## Which biaxial strain in the (111) plane gives SiGe5N8 (F-43m) the desired band gap

We ask at which biaxial strain in the (111) plane the band gap of SiGe5N8 (F-43m) reaches 2.426 eV, within 0.030 eV. HSE06@PBE calculations in GPAW 26.7.0 answer this. Before these calculations, all structures had been relaxed with PBE. Calculations are available only at 0, +1, +2 and +3 %.

At 0 %, the result is 3.038 eV.

The search began at an end of the available settings. That result exceeds the target. The next candidate is +1 %, on the only side left. It yields 2.885 eV.

The last step went the right way but not far enough. The next run, at +2 %, gives 2.687 eV.

Drawing a straight line through the last two results points to about +3.3 %. At the nearest setting, +3 %, the result is 2.440 eV.

The target is reached within the tolerance. In total, four runs were made.